## Tuning the band gap of BN (P-6m2) by biaxial strain in the (0001) plane

Calculations with GFN1-xTB in tblite are used to find at which biaxial strain in the (0001) plane the band gap of BN (P-6m2) equals 4.127 eV, within 0.010 eV. Calculations are available only at -2.4, -1.6, -0.8 and 0 %.

At 0 %, the first calculation gives 3.972 eV. The search began at the end of the range of settings, where the result came out too low. This leaves settings on one side only. With -1.6 % the calculation gives 4.099 eV. The direction was right, but the step was too short. A run at -2.4 %, further along, gives 4.165 eV. No available setting meets the target of 4.127 eV. Its value lies between the results for the neighbouring settings -2.4 % and -1.6 %, but both miss the tolerance. The nearest is -1.6 %, at 4.099 eV, and a linear interpolation places the target at about -1.94 %.